At what pressure does PdO2 (rutile) reach a lattice parameter c of 3.195 Å, within 0.001 Å? I worked it out with PBE calculations in Quantum ESPRESSO 7.5. My runs are limited to 0, 2, 4 and 8 GPa, with nothing in between.

At 0 GPa the first calculation gives 3.205 Å. So far the value is too high. We know that pressure usually shortens the lattice parameters, so the next setting I tried was 2 GPa. It gave 3.199 Å. Linearly, the last two runs point to about 3.3 GPa. I used 4 GPa, the nearest available setting, which comes out at 3.193 Å. Between the neighbouring settings 2 GPa and 4 GPa, the result crosses 3.195 Å, yet both miss the tolerance. The best I have is 4 GPa, at 3.193 Å. If you draw a straight line between the two, it reaches 3.195 Å at about 3.3 GPa.